Aim: to find the biaxial strain in the (001) plane at which the band gap of PbTiO3 (Amm2) reaches 2.329 eV, within 0.008 eV. Method: PBE calculations in Quantum ESPRESSO 7.5. No setting other than -2, -1, 0, +1 and +2 % can be used in the runs.

The first run is made at −1 % and gives 2.194 eV.
Below target, direction unknown. Second run at +1 %: 2.276 eV.
Drawing a straight line through the two latest results puts the target near +2.3 %, so the next run is at +2 %. It gives 2.330 eV.
With this result inside the tolerance, the search is concluded.